Here the task is to find which biaxial strain in the (001) plane gives Si2GeSn (Pmm2) a volume per atom of 25.42 Å³, within 0.04 Å³, and GFN1-xTB calculations in tblite 0.8.0 do the work. We're limited here, because the only settings available for a run are 0, +1.5, +3 and +4.5 %.

The first run is at 0 %, and it comes out at 24.66 Å³.

What we have so far is too low. Physics helps here: stretching a crystal usually gives it more volume. Following that, the next setting is +3 %, and it gives 25.18 Å³.

The linear estimate from the last two runs is about +4.4 %. We take +4.5 %, as close as we can get, which gives 25.39 Å³.

That is close enough, and with three runs made the search is finished.